# Finding the wanted maximum atomic spin moment among crystals of space group P3m1

You want to know which of 11 crystals of space group P3m1 comes to a maximum atomic spin moment of 4.2 μB, give or take 0.1 μB. I work through them one at a time with PBEsol in GPAW 26.7.0. Here is the volume per atom for each candidate, as known from earlier calculations.

```
candidate	volume per atom (Å³)
MgCo2O3	11.3
VMnSbAs	17.0
MgCoO2	11.6
Co4PtRu2Si2Ge2	12.9
LaCeO3	15.5
CoNiSn	13.3
Mn2TeS	25.1
In2CoNi2	15.3
Mn2HgS3	22.6
CoCuRhIr	12.7
CrFeTeSe	17.0
```

I let earlier results for crystals of space group P3m1 guide the choice. In those, the maximum atomic spin moment is mostly larger where the volume per atom is larger.

For MgCo2O3, the first candidate, the maximum atomic spin moment comes out at 2.4 μB.

The value is too low. Next is VMnSbAs, with a larger volume per atom of 17.0 Å³, and it gives 2.6 μB.

Too low, so I move to a larger volume per atom. Mn2HgS3 has 22.6 Å³ and comes out at 4.2 μB.

This lies within the tolerance, so the search ends with this crystal after three runs.